# Strain along [100] under uniaxial stress needed for Hf2Ti7 (Amm2) to reach a target density

The task was to find the strain along [100] under uniaxial stress at which the density of Hf2Ti7 (Amm2) reached 7.43 g/cm³, within 0.01 g/cm³. This was determined with LDA calculations in GPAW. Runs were possible only at 0, +1, +2 and +3 %.

The first run, at 0 %, gave 7.52 g/cm³. It was known that stretching a crystal usually lowers its density. As the current value was too high, the search moved to +2 %, which gave 7.43 g/cm³. The tolerance was met, and the search ended here.